We sought the strain along [11-20] under uniaxial stress at which the volume per atom of NaNbO3 (R-3) reaches 13.58 Å³ within 0.01 Å³, using PET-OMat-S calculations in UPET. Calculations are available only at the following settings: -2, -1, 0, +1 and +2 %.

The first run, at 0 %, gives 13.53 Å³. Because stretching a crystal usually gives it more volume, a value that is too low indicates on which side the target lies. The next run was therefore made at +2 % and yielded 13.63 Å³.

From a linear estimate based on the last two runs, the target should be reached near +1.0 %. The run at +1 %, the nearest available setting, gives 13.58 Å³. The tolerance is thus satisfied, and the search terminates after three runs.

The calculations described above are listed in the following table in the order in which they were performed.

```
strain (%)  volume per atom (Å³)
0                          13.53
2                          13.63
1                          13.58
```